Calculations with MACE-MPA-0, run in MACE, are used to find the pressure that brings the volume per atom of TaGaNi3Cu3 (Pmmm) to 12.204 Å³, allowing 0.040 Å³ either way. Only certain settings are open to the calculations here, namely 0, 4, 8 and 12 GPa.

A first calculation at 0 GPa comes out at 12.515 Å³. Because pressure lowers the volume per atom, a value that is too high points towards 4 GPa. Running that setting yields 12.210 Å³. The result is within the tolerance, so the search finishes after two runs.